## Adjusting the density of Cu3SbTe4 (I-42m) by biaxial strain in the (001) plane

The question for Cu3SbTe4 (I-42m) is at which biaxial strain in the (001) plane its density reaches 6.230 g/cm³, within 0.008 g/cm³. We answer it with PBEsol calculations in GPAW. The calculations can only be run at the following settings: 0, +1, +2 and +3 %.

At 0 %, the starting point, the result is 6.296 g/cm³.

Our current result is too high. We know from physics that stretching a crystal usually lowers its density. This points to +1 % as the next setting, and the calculation gives 6.254 g/cm³.

From a straight line through the two latest points, the target should lie near +1.6 %. The closest setting available, +2 %, yields 6.215 g/cm³.

The search therefore ends without a setting that reaches the target within the tolerance. The results for +1 % and +2 %, which sit next to each other in the range, bracket the target of 6.230 g/cm³, but both lie outside the tolerance. The best we can report is +2 %, with 6.215 g/cm³, and a linear interpolation places the target at roughly +1.6 %.